### Which of the crystals that contain antimony comes closest to a target longitudinal speed of sound

To find a crystal among 14 crystals that contain antimony with a longitudinal speed of sound of 5.359 km/s (within 0.100 km/s), I calculated candidates one at a time using PET-OMat-S in UPET.

The mean atomic mass is already known for every candidate, as listed below.

| candidate | mean atomic mass (u) |
|---|---|
| Ga5InSb3P3 (Cm) | 76.80 |
| Mg3Cu3Sb4 (P-43m) | 75.06 |
| AlGa2In2Sb5 (I-4m2) | 100.49 |
| Ti3Nb3SnSb (R3) | 82.85 |
| KSbSO2 (P4mm) | 44.98 |
| Ni3Sn2BiSb (Pm) | 106.32 |
| Ga4SbAs2P (Pmm2) | 72.68 |
| Ga8SbP7 (Cm) | 56.02 |
| Ga3SbAs2 (I-4m2) | 80.13 |
| Rb3SbSe4 (I-42m) | 86.76 |
| MnFeSb (P-62m) | 77.51 |
| Cd3Sb2 (Pn-3m) | 116.15 |
| Al2GaSb2As (Imm2) | 73.69 |
| Al4Sb2AsP (P1) | 57.17 |

To pick the next candidate, it helps that earlier results for crystals that contain antimony show the longitudinal speed of sound mostly falling as the mean atomic mass rises: a higher mean atomic mass tends to mean a lower longitudinal speed of sound. For Ti3Nb3SnSb, the first candidate, the calculation gives 4.872 km/s. Since the result is below the target, I picked Ga4SbAs2P, with a lower mean atomic mass of 72.68 u, and got 4.646 km/s. That moved away from the target for Ga4SbAs2P, so the rule based on mean atomic mass clearly has limits. With the last result too low, Al4Sb2AsP follows (mean atomic mass 57.17 u, which is lower), and it gives 5.374 km/s. Close enough: this is the crystal that was wanted.